Goal of this workflow: a volume per atom of 17.30 Å³ (within 0.02 Å³) for TaWMo2S8 (Pmm2), reached by adjusting the strain along [100] under uniaxial stress. Each run is a GFN1-xTB calculation in tblite. The set of settings that can be run is fixed to 0, +1.2, +2.4 and +3.6 %.

Running at 0 % first, we obtain 17.18 Å³.

The result so far is too low. Since stretching a crystal usually gives it more volume, the next run moves to +1.2 %, which gives 17.31 Å³.

That is close enough to 17.30 Å³, and the search ends after two runs.